LDA (VWN) calculations in FLEUR are used to find the pressure at which Na (bcc) has a Fermi velocity of 11.77 ×10⁵ m/s, to within 0.05 ×10⁵ m/s. All geometries come from a prior relaxation with PBEsol. The available settings are 0, 2, 4 and 8 GPa, and no runs can be made at other values.

Starting at 0 GPa, the result is 10.71 ×10⁵ m/s. The first run used a setting at one end of the available range, and its value came out too low. Only settings on one side remain, so the next run uses 4 GPa. It gives 11.44 ×10⁵ m/s. Right direction, not far enough. Next at 8 GPa: 11.80 ×10⁵ m/s. That is near enough to 11.77 ×10⁵ m/s, so the search ends after three runs. An interpolation between runs gives about 7.67 GPa for exactly 11.77 ×10⁵ m/s.